Finding the pressure that gives GeSnO4 (Cmmm) a chosen lattice parameter a

Let me now determine at which pressure the lattice parameter a of GeSnO4 (Cmmm) equals 6.4822 Å to within 0.0040 Å. I calculate it with PBE, running VASP 6.6.1. For this question I work with the settings 0, 2.5, 5 and 7.5 GPa only, because those are the ones at which a run can be done.

My first calculation is at 0 GPa. It gives 6.5451 Å.
The value so far is too high. Since pressure usually shortens the lattice parameters, I move to 2.5 GPa, which gives 6.5135 Å.
A linear estimate based on the last two runs points to about 5.0 GPa. At 5 GPa, the nearest available setting, the result is 6.4840 Å.
The result lies within the tolerance of the target, so I am done after three runs.

I collect every run from the steps above in the following table, in the order in which they were made.

\begin{tabular}{lr}
\hline
pressure (GPa) & a (Å) \\
\hline
0 & 6.5451 \\
2.5 & 6.5135 \\
5 & 6.4840 \\
\hline
\end{tabular}